Our aim is a volume per atom of 24.66 Å³ for Mg3Sb2 (P-3m1), within 0.10 Å³. The setting to vary is the pressure, and each run is a revTPSS calculation in VASP 6.6.1. Runs can be done at 0, 1, 2, 3 and 4 GPa, but not at any setting in between or beyond.

Our starting point is 4 GPa, which gives 24.21 Å³. The current result is too low. Given that pressure lowers the volume per atom, the setting 2 GPa is the sensible next step, and it yields 25.07 Å³. A linear estimate from the last two runs points to about 3.0 GPa. We use 3 GPa, the nearest setting we can run, and obtain 24.62 Å³. This result is close enough, so no further runs are needed.